For Re (hcp), the strain along [1-100] under uniaxial stress is varied until the density comes within 0.010 g/cm³ of 20.864 g/cm³, with each setting calculated in CP2K 2026.2 at the PBE level. Runs are restricted to the settings -1.6, -0.8, 0, +0.8 and +1.6 %.

The initial setting is 0 %, for which the calculation gives 20.794 g/cm³. The value obtained so far is too low. Since stretching a crystal usually lowers its density, the next run is made with -1.6 %, which gives 20.932 g/cm³. From a linear estimate based on the last two results, the target is expected near -0.81 %. The closest setting that can be used is -0.8 %, where 20.863 g/cm³ is obtained. With this result inside the tolerance, the search is complete after three runs.